The aim is to find the biaxial strain in the (001) plane at which ThO2 (fluorite) has a mean nearest-neighbour distance of 2.4219 Å, within 0.0020 Å. The runs were made with SevenNet-l3i5 in SevenNet 0.13.0. Only the settings -2, -1, 0, +1 and +2 % are available for runs.

At -2 %, the first run yields 2.4112 Å. It is known that stretching a crystal usually moves its atoms apart. As the value obtained so far is too low, the search moves to 0 %, and the result there is 2.4333 Å. A straight line through the last two runs reaches the target at about -1.0 %. The nearest available setting is -1 %, which gives 2.4221 Å. Since this falls within the tolerance, the search is complete after three runs.